## Tuning the minimum direct gap of Si2CO6 (C2) by strain along [010] under uniaxial stress

At which strain along [010] under uniaxial stress does the minimum direct gap of Si2CO6 (C2) equal 6.444 eV, within 0.010 eV? The question is answered by LDA calculations in VASP. Results may be obtained at -2.4, -1.2, 0, +1.2 and +2.4 %, but not at intermediate or other settings.

Starting at -2.4 %, the calculation gives 6.540 eV. At the limit of the range the value obtained was higher than required. The search therefore moves inward to 0 %, for which the calculation gives 6.439 eV. This result lies within the tolerance, and the search ended.